Uniaxial stress of CuAu (P4/mmm) as a function of strain along [001] under uniaxial stress

The uniaxial stress of CuAu (P4/mmm) was to be brought to -1.1 GPa, within 0.2 GPa, by choice of the strain along [001] under uniaxial stress. The runs used PBEsol in the unnamed plane-wave code. The set of settings was fixed in advance at -3, -1.5, +1.5 and +3 %, so runs could be made at these values only.

A first run at +3 % gave 2.0 GPa. The next setting, -1.5 %, was chosen on the side indicated by the fact that more stretching needs more tensile stress, as the value so far was too high. It gave -0.5 GPa. The last two runs, joined by a straight line, met the target near -2.6 %. The next run used -3 %, as near as was available, and gave -1.0 GPa. That met the target of -1.1 GPa within the tolerance, so the search stopped.